## Finding the pressure at which KLaTi2O6 (Amm2) attains a chosen density

The aim here is to find at which pressure the density of KLaTi2O6 (Amm2) comes to 5.08 g/cm³, within 0.01 g/cm³. I answer this with MACE-MPA-0 calculations in MACE. Calculations can be carried out only at the following settings: 0, 2, 4 and 8 GPa.

I started the search at 0 GPa, which gave 5.00 g/cm³. The value obtained so far was too low. Since pressure raises the density, I chose 4 GPa as the next setting, which gave 5.14 g/cm³. A linear estimate from the last two runs places the target near 2.3 GPa. I therefore ran at 2 GPa, the closest setting available, and obtained 5.08 g/cm³. The result agrees with the target within the tolerance, and the search was complete after three runs.